The strain along [1-100] under uniaxial stress at which Zn3CdSe3S (R3m) reaches the target transverse strain

At which strain along [1-100] under uniaxial stress does the transverse strain of Zn3CdSe3S (R3m) reach 0.45 %, within 0.07 %? Calculations with r2SCAN in VASP are used to find out. No setting other than -2, -1, +1 and +2 % is available for a run.

The first run, at +1 %, gives -0.31 %. It is established that a crystal that is stretched in one direction usually shrinks across it. With the value so far too low, the search continues at -1 %. The result is 0.33 %.

The target has not yet been reached in this direction, so -2 %, further along, is tried next and gives 0.66 %. No setting meets the tolerance. The target of 0.45 % lies between the results for -2 % and -1 %, which are neighbouring settings, but neither result is close enough. The closer is -1 %, with 0.33 %. A straight line between the two results reaches the target at about -1.4 %.